## Matching a target effective hole mass within a set of crystals that contain zinc

The goal is an effective hole mass of 0.375 mₑ, within 0.009 mₑ, among 11 crystals that contain zinc. The candidates are calculated one by one with LDA in CP2K.

For each candidate, the band gap is known from earlier work, and the table below summarises it.

```
candidate	band gap (eV)
Zn3Se2S (Imm2)	1.415
Zn5Te2Se2S (Imm2)	0.983
CaZn6CdS8 (P-42m)	1.854
Zn6Te2SeS3 (Pmm2)	1.078
MgZnCd2Te4 (Pm)	1.041
Zn6Te2Se3S (P3m1)	0.330
MgZnSe2 (Pmc2_1)	1.681
ZnS (zinc blende)	2.062
Zn3CdSeS3 (P3m1)	1.242
Mg2Zn2TeS3 (Amm2)	0.843
Mg5ZnSeS5 (P2)	2.676
```

The choice is guided by a pattern seen in earlier results for crystals that contain zinc: a larger band gap mostly comes with a larger effective hole mass.

The first candidate is MgZnCd2Te4, and its effective hole mass comes out as 0.241 mₑ.

Below target. A candidate with a larger band gap is taken: CaZn6CdS8, band gap = 1.854 eV, giving 0.460 mₑ.

The linear estimate from the last two results is a band gap of about 1.538 eV, so we take Zn3Se2S, whose band gap of 1.415 eV is nearest among those left. It gives 0.247 mₑ.

A straight line through the last two results puts the target at a band gap of about 1.679 eV. Of the remaining candidates, MgZnSe2 comes nearest with 1.681 eV, and it gives 0.371 mₑ.

That matches the target of 0.375 mₑ closely enough, and this crystal is the one the search was after.